The target is a change in volume per atom of -1.413 %, within 0.300 %. The candidates are 13 point defects in crystals that contain phosphorus. They are calculated one after the other with PBE in VASP 6.6.1.

For each candidate, the distance to the site's neighbours is known from earlier calculations. The table shows these values.

```
candidate   crystal structure                      defect  mean distance to neighbours (Å)
Al2PN                     R3m                    12.5% Si                             1.83
Li4Zn4As3P              P-43m                    12.5% Ga                             2.60
Al3B2As3P2                R3m   O-doped, cell of 30 atoms                             1.64
AlGa5As2P4               P3m1  Zn-doped, cell of 36 atoms                             2.42
Li2AgP               P6_3/mmc                      25% Cd                             2.94
Ga5As2PN2                  Cm                      10% Si                             1.78
Al4As3P                 P-43m  Zn-doped, cell of 32 atoms                             2.46
LaNi2P2                I4/mmm  Co-doped, cell of 25 atoms                             2.28
Ga7Sb3P4                   Cm  Sn-doped, cell of 28 atoms                             2.62
Al4AsP3                  Amm2  Pb-doped, cell of 32 atoms                             2.71
Ga8As7P                    Pm                    12.5% Sn                             2.66
Al2SbP                  P-4m2  Te-doped, cell of 32 atoms                             2.75
Al2GaInP4                  Cm                    12.5% Si                             2.32
```

Earlier results for point defects in crystals that contain phosphorus show that a larger distance to the site's neighbours mostly goes with a larger change in volume per atom. This guides the choice among these candidates.

For the first candidate, Al2GaInP4 with 12.5% Si, the change in volume per atom is -0.457 %. Too high. Next comes Al2PN with 12.5% Si, whose distance to the site's neighbours is smaller at 1.83 Å. Its result is -1.584 %. Its result lies within the tolerance of the target value, -1.413 %. This crystal is the one sought.